# Tuning the mean nearest-neighbour distance of WMo2N3 (C2/m) through the shear strain between [100] and [010]

The aim is to find the shear strain between [100] and [010] that brings the mean nearest-neighbour distance of WMo2N3 (C2/m) to 2.1287 Å within 0.0020 Å. We calculate this with r2SCAN in VASP. We compute this quantity only at 0, +1.8, +3.6 and +5.4 %.

At 0 %, the calculation yields 2.1683 Å. Because the first run sits at an extreme setting and its value exceeds the target, every remaining candidate lies on one side. The next run uses +1.8 % and yields 2.1581 Å. A straight line through the last two runs reaches the target at about +7.0 %. The nearest available setting, +5.4 %, gives 2.1299 Å. This run satisfies the tolerance and completes the search.

We summarize all of these runs below, in the order in which they were made.

```
strain (%),mean nearest-neighbour distance (Å)
0,2.1683
1.8,2.1581
5.4,2.1299
```